At what biaxial strain in the (001) plane does the density of Mn3Co3Pt2 (P4mm) come to 11.39 g/cm³, within 0.02 g/cm³? Calculations with MACE-MPA-0 in MACE 0.3.16 will settle this. We should keep in mind that runs can only be made at the following settings: -2, -1, 0, +1 and +2 %.

The first run, at 0 %, gives 11.59 g/cm³. The value so far is too high. Since stretching a crystal usually lowers its density, the next setting should lie on the side this indicates, and so we take +2 %, which gives 11.38 g/cm³. That lies within the tolerance of the target, so the search ends here. For exactly 11.39 g/cm³, interpolation between the runs gives a setting of about +1.90 %.